### Finding the biaxial strain in the (001) plane that gives MnFe2 (Fmmm) a chosen net spin moment per atom

The aim here is to find the biaxial strain in the (001) plane that gives MnFe2 (Fmmm) a net spin moment per atom of 1.518 μB, within 0.005 μB. All runs use PBEsol, in FLEUR. Values can be obtained at -4.5, -3, -1.5 and 0 %, but not in between.

The first run, at 0 %, gives 1.620 μB. Too high a result at the end of the range leaves only one direction open. The first run gave such a result. The next run therefore uses −3 %. It yields 1.553 μB. A straight line through the last two points crosses the target at about −4.6 %. The run at −4.5 %, the nearest setting, gives 1.520 μB. This meets the target of 1.518 μB within the tolerance. The search is complete.